**CdSnO2 (P4mm): adjusting pressure to reach a given lattice parameter a**

We looked for the pressure that brings the lattice parameter a of CdSnO2 (P4mm) to 3.8598 Å (tolerance 0.0020 Å), calculating with r2SCAN+D3(BJ) in VASP. Only 0, 1, 2 and 3 GPa can be used as settings for the runs.

The first run, at 0 GPa, gives 3.8860 Å.

At this stage the value is too high. Given that pressure usually shortens the lattice parameters, the next setting is 2 GPa, at 3.8606 Å. That falls within the tolerance, which ends the search after two runs.